For 11 crystals that contain oxygen I look for a band gap of 3.11 eV, allowing 0.20 eV. The band gap is calculated in GPAW with r2SCAN+D3(BJ), one candidate after another. The structures used here had been relaxed beforehand with LDA, not with the method of the calculations themselves.

The mean atomic mass of each candidate is already known and is listed below.

<table>
<tr><th>candidate</th><th>mean atomic mass (u)</th></tr>
<tr><td>In2O3 (R-3c)</td><td>56</td></tr>
<tr><td>GePbO4 (Pmn2_1)</td><td>57</td></tr>
<tr><td>MgZn2O3 (P3m1)</td><td>34</td></tr>
<tr><td>K2Sn2O3 (R-3m)</td><td>52</td></tr>
<tr><td>AlAgH2CO5 (Imma)</td><td>23</td></tr>
<tr><td>Rb2Sn2O3 (R-3m)</td><td>65</td></tr>
<tr><td>SiO2 (P3_121)</td><td>20</td></tr>
<tr><td>SiGePb2O8 (Pm)</td><td>54</td></tr>
<tr><td>RbKSn2O3 (R-3m)</td><td>59</td></tr>
<tr><td>Al2O3 (R-3c)</td><td>20</td></tr>
<tr><td>LiGaO2 (R-3m)</td><td>27</td></tr>
</table>

I choose candidates with the help of earlier results for crystals that contain oxygen: in these, the mean atomic mass and the band gap mostly move in opposite directions, so a higher mean atomic mass points to a smaller band gap.

I start with Rb2Sn2O3 and obtain 1.11 eV. The result stays under the target, so the next candidate should have a lower mean atomic mass. For K2Sn2O3, with 52 u, I get 1.12 eV. Too low. I therefore pick MgZn2O3, whose mean atomic mass is lower at 34 u, and obtain 1.83 eV. The value falls short of the target. Next comes AlAgH2CO5, with a lower mean atomic mass of 23 u, and it gives 3.05 eV. This crystal fits 3.11 eV, and it ends the search after four runs.